Which of 10 crystals of three elements has a minimum direct gap of 0.7 eV, within 0.1 eV? I calculate the minimum direct gap with LDA in CP2K, one candidate at a time. Before these calculations, I relaxed the crystal structures with a different method, PBE. The following table gives the known mean atomic mass of every candidate.

| candidate | structure | mean atomic mass (u) |
|---|---|---|
| ScAlO3 | R32 | 23.99 |
| K3SbS4 | Cmc2_1 | 45.91 |
| V2Zn2O7 | C2/m | 31.33 |
| PbTiO3 | I4/m | 60.61 |
| SiGeO4 | C2 | 27.45 |
| Ga6AsN5 | P31m | 46.94 |
| Zn4CdSe5 | I-4m2 | 76.88 |
| CdAl2O4 | spinel | 32.91 |
| Si4SnC5 | R3m | 29.11 |
| AlGa5N6 | P31m | 38.30 |

Among crystals of three elements, earlier results show that a higher mean atomic mass mostly comes with a smaller minimum direct gap. So I use the mean atomic mass to decide which candidate to try. The first candidate is ScAlO3, and its minimum direct gap comes out as 4.3 eV. The result is above the target. I therefore choose Zn4CdSe5, with a higher mean atomic mass of 76.88 u, and get 0.7 eV. This is the crystal I was after, which ends the search.